### Crystals that contain iodine: screening for a target density of states near the Fermi level

The task is to find which of 16 crystals that contain iodine has a density of states near the Fermi level of 0.61 states/eV per atom, within 0.03 states/eV per atom. The density of states near the Fermi level is calculated for one candidate at a time with r2SCAN+D3(BJ) in VASP. The candidates and their volume per atom, as obtained in earlier calculations, are as follows.

<table>
<tr><th>candidate</th><th>volume per atom (Å³)</th></tr>
<tr><td>LaI2 (I4/mmm)</td><td>36.261</td></tr>
<tr><td>Zr2P3I3 (Pm)</td><td>26.771</td></tr>
<tr><td>BiI (zinc blende)</td><td>51.708</td></tr>
<tr><td>InAuIN (R3m)</td><td>21.381</td></tr>
<tr><td>YCI (C2/m)</td><td>24.537</td></tr>
<tr><td>BiI (rock salt)</td><td>36.965</td></tr>
<tr><td>HgI (rock salt)</td><td>33.166</td></tr>
<tr><td>HgI (CsCl type)</td><td>30.309</td></tr>
<tr><td>BiI (CsCl type)</td><td>32.228</td></tr>
<tr><td>GaAuIN (R3m)</td><td>21.137</td></tr>
<tr><td>AlAuIN (R3m)</td><td>20.510</td></tr>
<tr><td>BiI2 (I4/mmm)</td><td>34.781</td></tr>
<tr><td>Hf2P3I3 (Pm)</td><td>26.685</td></tr>
<tr><td>TiSiP2I2 (Pm)</td><td>26.363</td></tr>
<tr><td>NbAlAs2I2 (P2/m)</td><td>26.449</td></tr>
<tr><td>Cu2SeI2 (Pmmm)</td><td>30.366</td></tr>
</table>

In earlier work on crystals that contain iodine, crystals with a larger volume per atom have mostly shown a higher density of states near the Fermi level. The next candidate is chosen with this in mind.

The search began with Hf2P3I3. Its density of states near the Fermi level came out as 0.17 states/eV per atom.

As the value is too low, the search moved to a larger volume per atom, choosing BiI (rock salt) (36.965 Å³). The calculation gave 0.82 states/eV per atom.

A linear estimate from the last two results placed the target at a volume per atom of about 33.644 Å³. The nearest candidate left was HgI (rock salt) (33.166 Å³), which gave 0.59 states/eV per atom.

This identifies the crystal in question, and no further candidates were examined.